The candidates are 11 crystals that contain yttrium, and the target is a formation energy of -3.4892 eV/atom, within 0.1000 eV/atom. Calculations with MACE-MPA-0 in MACE treat them one at a time. Values of the mean nearest-neighbour distance, known from earlier calculations, are given for each candidate in the table below.

```
candidate	structure	mean nearest-neighbour distance (Å)
YZn	CsCl type	3.0968
Cs2Y2Hg2Se5S	Amm2	2.8407
La2YAlO6	Amm2	2.1373
YInO3	P3m1	2.2393
Y2Sc3N5	C2/m	2.2880
YSc4AlN6	Cm	2.1757
Y2Si2O7	C2/m	1.7580
KYNb2O6	I-42m	2.1488
ErY	WC type	3.4929
Y2Sc2O	P4/mmm	2.5484
Y2TaPO8	Cm	1.8886
```

Earlier results for crystals that contain yttrium show that those with a larger mean nearest-neighbour distance mostly have a higher formation energy, and this guides the choice of candidates. For Cs2Y2Hg2Se5S, the first candidate, the result is -1.2517 eV/atom. With the result above the target, the search moves to a smaller mean nearest-neighbour distance and takes Y2Si2O7 (1.7580 Å), which gives -3.3955 eV/atom. This crystal is the one sought, which ends the search after two runs.